Adjusting the density of PtRu11 (Pmm2) by strain along [100] under uniaxial stress

At which strain along [100] under uniaxial stress does PtRu11 (Pmm2) attain a density of 12.97 g/cm³, within a tolerance of 0.01 g/cm³? Calculations with PBE in VASP are used to answer this. Runs can be carried out at -0.75, 0, +0.75 and +1.5 % only.

Starting at 0 %, the value obtained is 13.01 g/cm³.

With the value too high, the relation that stretching a crystal usually lowers its density determines the side on which to continue. The run at +0.75 % returns 12.96 g/cm³.

The deviation from 12.97 g/cm³ is within the tolerance. The search is therefore complete after two runs.